# Density of ZrHf3O8 (Amm2) as a function of biaxial strain in the (001) plane

Target: a density of 9.12 g/cm³ (tolerance 0.02 g/cm³) for ZrHf3O8 (Amm2), adjusted through the biaxial strain in the (001) plane. Method: PBE, VASP. Calculations are available only at -0.8, 0, +0.8 and +1.6 %.

The initial calculation at 0 % yields 9.24 g/cm³. The value obtained so far is too high, and stretching a crystal usually lowers its density. The search therefore moved to +1.6 %, where the result is 9.00 g/cm³. Drawing a straight line through the last two points places the target at about +0.80 %. The run at +0.8 %, the nearest available setting, gives 9.12 g/cm³. This is within the tolerance, and the search ends after three runs.